For CaMg2Sb2 (P-3m1), the biaxial strain in the (0001) plane is to be found at which the isotopically pure lattice thermal conductivity at 300 K equals 4.4 W/(m K) within 0.1 W/(m K). Runs are made with PBEsol in VASP. Runs are limited to the following settings: 0, +1, +2 and +3 %.

At 0 %, a value of 5.1 W/(m K) is obtained. At the outermost setting used in the first run, the value came out too high, which leaves only the settings on one side. Of these, +2 % is taken next and gives 4.4 W/(m K). The target of 4.4 W/(m K) is thus reached within the tolerance, and the search ends here.